## Search over biaxial strain in the (10-10) plane for a chosen volume per atom of Ta6CN2 (P312)

Using PET-OMAD-S in UPET, I search for the biaxial strain in the (10-10) plane that gives Ta6CN2 (P312) a volume per atom of 13.02 Å³, with a tolerance of 0.02 Å³. The workflow only runs at a fixed set of settings, so I can choose among -1.6, -0.8, 0, +0.8 and +1.6 % and no other values.

My first run is at 0 % and gives 13.25 Å³.

The value so far is too high. Since stretching a crystal usually gives it more volume, I moved to -1.6 %, which gave 13.01 Å³.

The value is within the tolerance, which completes the search in two runs.

Exactly 13.02 Å³ would lie at about -1.533 %, interpolated between the runs.